## The share of Ir replaced by Ag at which YIr (CsCl type) reaches a target volume per atom

We determine the share of Ir replaced by Ag for which the volume per atom of YIr (CsCl type) equals 21.3 Å³ within 0.2 Å³, and we do so by running PET-OMAD-S calculations in UPET. We can only run the calculations at 0, 33.3, 66.7 and 100 %.

We begin with a run at 0 %, which gives 19.4 Å³. I start at one end of the range, and the result falls short. This leaves settings on one side only. With 33.3 %, the value becomes 20.3 Å³. The last two runs suggest, by a straight line, that the target lies at about 70 %. We therefore run at 66.7 %, the closest available choice, and get 21.4 Å³. This meets the target of 21.3 Å³ within the tolerance, and the search finishes after three runs.

Here are all the runs described above, listed from first to last:

```
share replaced (%)  volume per atom (Å³)
0                                   19.4
33.3                                20.3
66.7                                21.4
```